Identification of a crystal with a specified defect formation energy among zinc vacancies

A defect formation energy of 3.430 eV, within 0.200 eV, is to be found among 12 zinc vacancies. Calculations with SevenNet-0 in SevenNet are carried out for one candidate at a time. The table below lists the outward shift of the neighbours of the candidates, as obtained in earlier calculations.

```
candidate   crystal structure                                      defect  mean outward shift of neighbours (Å)
ZnAu                CsCl type                Zn vacancy, cell of 31 atoms                                  -0.1
Zn                        hcp                Zn vacancy, cell of 35 atoms                                  -0.1
MgZnSe2                  P3m1                Zn vacancy, cell of 35 atoms                                   0.0
Zn6Cd2SeS7               P3m1  Zn vacancy (site 3 of 6), cell of 47 atoms                                   0.0
MgZnCd2S4                P3m1                Zn vacancy, cell of 31 atoms                                   0.1
MgZn3F8                  Immm  Zn vacancy (site 1 of 2), cell of 35 atoms                                   0.2
Zn3Cd2Se4S                R3m  Zn vacancy (site 1 of 3), cell of 29 atoms                                  -0.1
LuZnCuAs2                P3m1                Zn vacancy, cell of 29 atoms                                  -0.1
MgZn2O3                  P3m1  Zn vacancy (site 2 of 4), cell of 35 atoms                                   0.4
Mg2Zn3S5                  R3m  Zn vacancy (site 2 of 3), cell of 29 atoms                                   0.1
ZnCO3                    R-3c                Zn vacancy, cell of 39 atoms                                   0.1
ZnCuO2                   P3m1                Zn vacancy, cell of 35 atoms                                   0.2
```

The choice is guided by a trend seen in earlier results for zinc vacancies: among them, a larger outward shift of the neighbours mostly goes with a higher defect formation energy.

A value of 5.064 eV results for the Zn vacancy in ZnCO3, the first candidate.

The value is too high. The next candidate is therefore the Zn vacancy in Zn6Cd2SeS7, whose outward shift of the neighbours is smaller, at 0.0 Å, and for which 3.299 eV is obtained.

The target of 3.430 eV is met within the tolerance, and the search among the crystals ends here.